**Selection of a crystal with a chosen volume per atom from crystals that contain potassium**

Which of 13 crystals that contain potassium has a volume per atom of 12.4 Å³, within 1.0 Å³? The volume per atom is calculated with PBEsol in VASP, one candidate at a time.

For all candidates, the mean atomic mass is known in advance. The values are as follows.

| candidate | structure | mean atomic mass (u) |
|---|---|---|
| KBr | I4mm | 59.50 |
| KSnBr5 | P4/mmm | 79.62 |
| KBiO3 | cubic perovskite | 59.21 |
| KFeF3 | cubic perovskite | 30.39 |
| K3Ge | Fm-3m | 47.48 |
| KBr | zinc blende | 59.50 |
| K2AuH3 | R-3m | 46.37 |
| K8Ta5Nb3O24 | Cm | 47.01 |
| KB3H8 | Cmcm | 6.63 |
| K4Mg3ZnF12 | P-1 | 26.13 |
| K3Li | Fm-3m | 31.06 |
| K2LiBr3 | R-3m | 54.14 |
| CsK2AlF6 | Fm-3m | 35.21 |

Among crystals that contain potassium, a higher mean atomic mass has mostly gone with a larger volume per atom in earlier results. The choice of candidates follows this. The search starts with KSnBr5, which gives 28.9 Å³. A value above the target calls for a lower mean atomic mass. The choice is KBiO3, whose mean atomic mass is 59.21 u, and its result is 14.9 Å³. A linear estimate places the target at a mean atomic mass of about 55.57 u. Among those not yet calculated, K2LiBr3 comes closest with 54.14 u. It yields 30.5 Å³. K2LiBr3 does not follow the expected trend, since its result lies further from the target. The mean atomic mass is not the only influence. The search is continued. A value above the target calls for a lower mean atomic mass. The choice is K3Li, whose mean atomic mass is 31.06 u, and its result is 55.8 Å³. The rule of thumb fails for K3Li, whose result moved away from the target. The mean atomic mass is therefore only a partial guide, and the search continues. To bring the value down, a candidate with a lower mean atomic mass is taken: KB3H8, at 6.63 u. The result is 9.5 Å³. A value below the target calls for a higher mean atomic mass. The choice is K4Mg3ZnF12, whose mean atomic mass is 26.13 u, and its result is 12.8 Å³. The result matches the target of 12.4 Å³ within the tolerance. This crystal is the one looked for.